The task in this entry is to find, among 13 crystals of three elements, one whose minimum direct gap is 5.2 eV within 0.2 eV. Each candidate is calculated separately with HSEsol in VASP 6.6.1. Before these calculations I relaxed the crystal structures with a different method, PBEsol. Each candidate's mean atomic mass is given below. These values are known before the search starts.

```
candidate        mean atomic mass (u)
Si2SnO6 (C222)                  30.10
HfTiO4 (P2_1/m)                 48.39
LaAlO3 (P-6m2)                  42.78
Ta3CuO8 (Pmmn)                  61.20
PbSeO3 (P2_1/m)                 66.83
HgCdTe2 (P-4m2)                142.05
CsLaTe2 (R-3m)                 131.75
HgPbTe2 (P3m1)                 165.75
RbLaSe2 (R-3m)                  95.58
K2TiF6 (P-3m1)                  26.67
Ga2AsP (Pmn2_1)                 61.34
Mg6Se5S (P3m1)                  47.73
LiTa3O8 (Pmmn)                  56.48
```

Among crystals of three elements, a higher mean atomic mass has mostly gone with a smaller minimum direct gap in earlier results. I let this guide which candidate to try. The first candidate is LiTa3O8, and its minimum direct gap comes out as 4.5 eV. To bring the value up I take LaAlO3, whose mean atomic mass of 42.78 u is lower. It yields 3.6 eV. The result for LaAlO3 moved away from the target, against the rule of thumb, so mean atomic mass is not all that counts. I continue the search. Since the result lies below the target, I choose a candidate with a lower mean atomic mass. It is K2TiF6 (26.67 u), and the result is 7.1 eV. A linear estimate from the last two results places the target near a mean atomic mass of 35.42 u. The closest remaining candidate is Si2SnO6 (30.10 u). It gives 5.1 eV. This crystal fits 5.2 eV, and it ends the search after four runs.